**ZrFe3Mo3Si6 (Cmm2): determination of the pressure required for a specified lattice parameter a**

We require the pressure that brings the lattice parameter a of ZrFe3Mo3Si6 (Cmm2) to 5.0637 Å (tolerance 0.0080 Å). Runs were made with the unnamed code at the PBE level. The settings that can be calculated are 0, 5, 10, 15 and 20 GPa. Values in between cannot be run.

Starting at 20 GPa, the value obtained is 4.9516 Å. Because pressure usually shortens the lattice parameters, a value that is too low points towards 10 GPa. That setting is run next and yields 5.0205 Å.

A straight line through the last two runs reaches the target at about 3.7 GPa. The nearest available setting is 5 GPa, which gives 5.0613 Å. The result is within tolerance of the target of 5.0637 Å, and the search closes here.